A search among crystals that contain lead for a wanted minimum direct gap

The task is to find, among 11 crystals that contain lead, one whose minimum direct gap equals 3.90 eV within 0.09 eV. Calculations with HSE06 in VASP are done one candidate at a time. A prior relaxation with PBE provided the crystal structures. Each candidate is listed with its mean atomic mass, which is known beforehand.

| candidate | structure | mean atomic mass (u) |
|---|---|---|
| PbTiO3 | cubic perovskite | 60.61 |
| Sc2ZrPbO6 | Pmn2_1 | 48.43 |
| HfPbO3 | Amm2 | 86.74 |
| HfAl2PbO6 | P-3m1 | 53.56 |
| ZrSnPb2O6 | Cm | 72.03 |
| ZrTiPb2O6 | Imm2 | 64.95 |
| Sn2PbSe3 | P-3m1 | 113.59 |
| HfTiPb2O6 | P4/mmm | 73.68 |
| CsPbCl3 | cubic perovskite | 89.29 |
| Ti2SnPb3O9 | P-3m1 | 65.34 |
| TlPbI3 | cubic perovskite | 158.46 |

The choice is guided by a trend. For crystals that contain lead, those with a higher mean atomic mass mostly show a smaller minimum direct gap.

The search starts with CsPbCl3, which gives 2.91 eV. Too low. We move to a lower mean atomic mass and select ZrTiPb2O6, with 64.95 u. There the value is 4.29 eV. The last two results define a straight line. It reaches the target at a mean atomic mass of about 71.83 u. Among those left, ZrSnPb2O6 is closest, at 72.03 u, and gives 3.54 eV. Drawing a straight line through the last two points, we expect the target at a mean atomic mass of roughly 68.63 u. We take Ti2SnPb3O9 (65.34 u), the nearest remaining. The result is 3.87 eV. The result matches the target of 3.90 eV. This crystal is the one sought.